For Sr2ZrO4 (I4/mmm), the mean nearest-neighbour distance is to be brought to 2.1484 Å, within 0.0009 Å, by choosing the strain along [001] under uniaxial stress. Calculations with PBEsol in Quantum ESPRESSO at different settings settle the question. Here the available settings are -2.4, -1.6, -0.8 and 0 %, and results exist for no others.

Starting at 0 %, the result is 2.1543 Å. The result up to now is too high. It is known that stretching a crystal usually moves its atoms apart, so the setting should be changed in that sense, and we therefore try -1.6 %, obtaining 2.1416 Å. Drawing a straight line through the last two results, we expect the target near -0.74 %. We therefore run at -0.8 %, the closest available setting, and obtain 2.1478 Å. With this result inside the tolerance, the search is finished.